This section searches for the biaxial strain in the (001) plane at which AlCuBrN (I2_12_12_1) has a minimum direct gap of 0.812 eV, within 0.003 eV. The runs use PBEsol in VASP. At present, the runs are limited to -1.6, -0.8, 0, +0.8 and +1.6 %.

The first run, at −1.6 %, gives 0.893 eV. Starting from an end of the range produced a value that was too high, so all remaining candidates lie on one side. Next in line is −0.8 %, with a result of 0.863 eV.

The last two runs, joined by a straight line, point to about +0.56 %. The nearest setting available is +0.8 %, and it gives 0.817 eV. Moving the same way, only further, the next run is at +1.6 % and gives 0.802 eV. Between +0.8 % and +1.6 %, two neighbouring settings, the results bracket 0.812 eV, but neither is within the tolerance. +0.8 % is the nearer of the pair and gives 0.817 eV. Drawing a straight line between the two results suggests that the target would be reached at about +1.07 %.